At which biaxial strain in the (0001) plane does the band gap of Ga5In3Se6S2 (P3m1) come to 1.274 eV, within 0.030 eV? We answer this with HSE06@PBE calculations in GPAW. Before these calculations, we relax the crystal structures with r2SCAN+D3(BJ). Runs are available at -1, 0, +1 and +2 % and at no other setting.

Our first run uses 0 % and returns 1.486 eV. Since the value exceeds the target and one run gives no direction, we add a run at -1 %. It returns 1.710 eV. The last two runs define a straight line that hits the target at about +0.9 %. We calculate at the nearest available setting, +1 %, which gives 1.274 eV. That meets the target of 1.274 eV within the tolerance, and the search stops after three runs.

All runs described so far appear below, listed in the order of execution.

| strain (%) | band gap (eV) |
|---|---|
| 0 | 1.486 |
| -1 | 1.710 |
| 1 | 1.274 |